Locating a prescribed band gap among crystals that contain tin

We seek, among 13 crystals that contain tin, one whose band gap is 2.31 eV within 0.08 eV, calculating the band gap of one candidate at a time with LDA in FLEUR. Structures: relaxed with r2SCAN+rVV10 before these calculations.

The mean atomic mass of each candidate is already known:

| candidate | structure | mean atomic mass (u) |
|---|---|---|
| SnPbSeS | P-6m2 | 109 |
| SnPBr | P3m1 | 77 |
| ZnSn3O4 | P4mm | 61 |
| SnSe | Pnma | 99 |
| HfSnO3 | R-3 | 69 |
| SnO | Cmce | 67 |
| SnS | Pnma | 75 |
| CdSnO2 | P4mm | 66 |
| ZnSnO2 | P4mm | 54 |
| SrSnBr4 | P4/nmm | 88 |
| Ge2Sn2Se3S | Pm | 81 |
| SnBiSbTe4 | R3m | 137 |
| Sn2OF2 | C2/m | 58 |

Trend for crystals that contain tin from earlier results: higher mean atomic mass, mostly smaller band gap. The candidates are chosen accordingly.

First, SnBiSbTe4. Result: 0.00 eV. Too low. Next candidate, lower in mean atomic mass: HfSnO3 (69 u), with 2.16 eV. Estimate (straight line, last two results): mean atomic mass of 64 u. Remaining candidate closest to it: CdSnO2, 66 u. Result: 0.36 eV. Result for CdSnO2: further from the target, against expectation from mean atomic mass. The search continues nonetheless. Since the last result is too low, the next candidate has a lower mean atomic mass: Sn2OF2, at 58 u, giving 2.27 eV. This crystal is the one sought, and the search ends.